## A search of crystals that contain chromium by net spin moment per atom

This section searches 10 crystals that contain chromium for one with a net spin moment per atom of 0.50 μB. A deviation of 0.04 μB is allowed. Each candidate is calculated separately with optB86b-vdW in VASP 6.6.1.

For each candidate, the mean nearest-neighbour distance is already known from earlier work. The table shows these values.

| candidate | structure | mean nearest-neighbour distance (Å) |
|---|---|---|
| Cr2GaCo | Heusler | 2.522 |
| TiCrN2 | P4/mmm | 2.081 |
| CrFeNiCu | P4mm | 2.436 |
| Cr2FeS4 | spinel | 2.302 |
| CrN | I4/mmm | 2.050 |
| TaCrN2 | P4/mmm | 2.124 |
| ZnCrFeNi | P4mm | 2.491 |
| Cr2TlCo | Heusler | 2.693 |
| CrN | rock salt | 2.057 |
| TaCrC2 | P4/mmm | 2.162 |

Earlier results for crystals that contain chromium show a trend. Those with a larger mean nearest-neighbour distance mostly have a larger net spin moment per atom. We use this to guide the choice.

For the first run, I chose Cr2FeS4. Its calculated net spin moment per atom is 1.31 μB. Since the value is too high, the search moves to a smaller mean nearest-neighbour distance. The next candidate is CrN (I4/mmm), with 2.050 Å. It gives 0.00 μB. The last two results define a straight line. On this line, the target lies at a mean nearest-neighbour distance of about 2.146 Å. The next candidate is TaCrC2, with 2.162 Å. It gives 0.51 μB. The target of 0.50 μB is met within the tolerance. The search over crystals took three runs.